### Search over thickness of a film with (10-10) faces for a wanted density of states near the Fermi level of Ti2O (CdI2 type)

Which thickness of a film with (10-10) faces gives Ti2O (CdI2 type) a density of states near the Fermi level of 1.00 states/eV per atom within 0.03 states/eV per atom? Runs with LDA in CP2K 2026.2 answer this. Crystal structures relaxed with PBE before these calculations. Calculations can be run at 5.2, 7.7, 10.3 and 12.9 Å and at no other settings.

At 10.3 Å: 1.20 states/eV per atom. The value is too high, and the direction is not yet known. A second run at 12.9 Å gives 1.02 states/eV per atom. That matches 1.00 states/eV per atom within tolerance, and the search stops here, after two runs.